Using VASP at the PBEsol level, I search for the biaxial strain in the (001) plane that brings the strain normal to the plane of ZrHfO4 (I4_1/a) to −0.183 %, with a tolerance of 0.040 %. Only the settings -1, -0.5, +0.5 and +1 % could be computed, so the answer has to be chosen from among them.

A first calculation at −1 % results in 0.451 %. At this point my result was too high. It is known that a crystal that is stretched in a plane usually gets thinner across it, so the next setting I chose was −0.5 %, and it yielded 0.219 %. A straight line through the last two runs reaches the target at about +0.37 %. The nearest available setting is +0.5 %, which gives −0.202 %. The result agrees with −0.183 % within the tolerance, which concluded the search. In total I made three runs.